The search described here concerns the share of Se replaced by S at which the lattice parameter c of ZnSe (zinc blende) attains 5.663 Å, allowing a deviation of 0.010 Å. It relies on calculations with Stillinger-Weber, run in LAMMPS. The set of permitted settings comprises 0, 33.3, 66.7 and 100 % and nothing beyond these.

An initial calculation at 33.3 % yields 5.609 Å. This value is too low, and a single run does not indicate in which direction to proceed. A second run is therefore made at 100 %, giving 5.406 Å. Drawing a straight line through the two most recent runs gives an estimate of about 16 %. Of the available settings, 0 % lies nearest, and the run there gives 5.670 Å. This value lies within the tolerance, and the search concludes.